**Biaxial strain in the (010) plane required for a given band gap of AgHgAsS3 (Cc)**

Problem: find the biaxial strain in the (010) plane at which the band gap of AgHgAsS3 (Cc) reaches 1.45 eV within 0.01 eV. The band gap is calculated with r2SCAN in VASP. The set of permitted settings is restricted to -1.6, -0.8, 0, +0.8 and +1.6 %.

At -1.6 % the calculation yields 1.43 eV.

With -0.8 %, the next run gives 1.45 eV. This setting was chosen because the first run, made at the outermost available setting, gave a value below the target, which leaves settings on one side only. With this result the target of 1.45 eV is reached within the tolerance, and the search stops.